## Finding the pressure that gives Al10WMo (P312) the wanted change in volume per atom

This memo records a search for the pressure at which Al10WMo (P312) reaches a change in volume per atom of -8.712 %, give or take 0.500 %. All runs use PET-OMat-S in UPET. I can run the calculation at 4, 8, 12 and 16 GPa and at no other setting.

At 16 GPa the result is -9.642 %. I began at one end of the available settings. The value was too low, so the only settings left to try were on one side, and I continued with 12 GPa. It gave -7.377 %. I have to report that none of the settings fits. 12 GPa and 16 GPa are neighbours and bracket -8.712 %, but both are outside tolerance. Of the two, 16 GPa is closer at -9.642 %. A linear estimate between them gives about 14.4 GPa.